To find the biaxial strain in the (10-10) plane at which BiFeO3 (R3c) attains a volume per atom of 12.35 Å³, within 0.02 Å³, we performed a series of PBEsol calculations with VASP. Since runs are possible only at -2, -1, 0, +1 and +2 %, the answer is restricted to these values.

At +1 %, the initial run gives 12.23 Å³. It is known that stretching a crystal usually gives it more volume. As the current result was too low, this pointed to +2 % as the next setting, and the run there gave 12.35 Å³. The result is thus within the tolerance, and the search concluded after two runs in total.